The aim is to find the pressure at which V2Se2S (P-3m1) has a net spin moment per atom of 0.686 μB, within 0.030 μB. Method: LDA in GPAW 26.7.0. The structures used here are PBE+D3(BJ) relaxations. Calculations can be done at 0, 0.5, 1 and 2 GPa and at no other setting.

A run at 0.5 GPa yields 0.773 μB. Too high. One point gives no direction, so the next run is at 1 GPa, with 0.683 μB. This meets the target of 0.686 μB within the tolerance, and the search ends after two runs. By interpolation, 0.686 μB itself corresponds to about 0.983 GPa.